**A search among films with (11-20) faces for a chosen electron affinity**

We search 10 films with (11-20) faces for a crystal whose electron affinity is 4.69 eV to within 0.04 eV. Each candidate is calculated separately with PBE+D3(BJ), using VASP 6.6.1. The crystal structures used here had been relaxed beforehand with r2SCAN.

For each candidate, the band gap is available from earlier calculations:

\begin{tabular}{lrrr}
\hline
candidate & crystal structure & film & band gap (eV) \\
\hline
AlGaInAs3(11-20) & P3m1 & 6.2 Å & 0.45 \\
Al4Sb3As(11-20) & R3m & 4.3 Å & 1.60 \\
Ga2BAs3(11-20) & P3m1 & 7.7 Å & 0.77 \\
Hg3TeS2(11-20) & P3m1 & 6.6 Å & 0.83 \\
KSrCO3F(11-20) & P-6m2 & 13.1 Å & 3.62 \\
GaInAs2(11-20) & R3m & 10.4 Å & 0.80 \\
In5Sb2P3(11-20) & R3m & 8.7 Å & 1.00 \\
MgZnSe2(11-20) & P3m1 & 10.4 Å & 2.30 \\
Al5SbAs3P(11-20) & R3m & 6.1 Å & 0.18 \\
Al4GaSb5(11-20) & R3m & 8.7 Å & 0.75 \\
\hline
\end{tabular}

Earlier results for films with (11-20) faces show that those with a larger band gap mostly have a smaller electron affinity, and we use this to guide the choice.

GaInAs2(11-20) is the first candidate. Its result is 4.07 eV. The result is too low. Going to a smaller band gap leads us to AlGaInAs3(11-20) (band gap 0.45 eV), with a result of 4.68 eV. That is within the tolerance, so the search ends with this crystal.